For MoSnS4 (P-6m2), the question is what biaxial strain in the (0001) plane gives a mean nearest-neighbour distance of 2.488 Å, within 0.003 Å. Runs at different settings were calculated in VASP 6.6.1 with rev-vdW-DF2. Calculations can only be carried out at the following settings: -2.4, -1.2, 0, +1.2 and +2.4 %.

The first run, at 0 %, gives 2.512 Å. At this stage the value is too high. Since stretching a crystal usually moves its atoms apart, the search moved to -2.4 %, and the calculation there gave 2.487 Å. Since this lies within the tolerance, no further runs are needed. If the runs are interpolated, the setting for exactly 2.488 Å comes out as about -2.30 %.